Calculations with PET-OMat-S in UPET show at which pressure the lattice parameter c of YGa2 (P6/mmm) comes to 4.0273 Å, within 0.0100 Å. The available settings are 0, 1, 2 and 4 GPa. No others can be used.

The first run, at 0 GPa, gives 4.1204 Å.

The current result is too high. Because pressure usually shortens the lattice parameters, the search turned to 1 GPa, which gave 4.0852 Å.

Drawing a straight line through the last two results gives about 2.6 GPa. The run at 2 GPa, the nearest setting, yields 4.0249 Å.

This matches the target within the tolerance, so the search ends after three runs.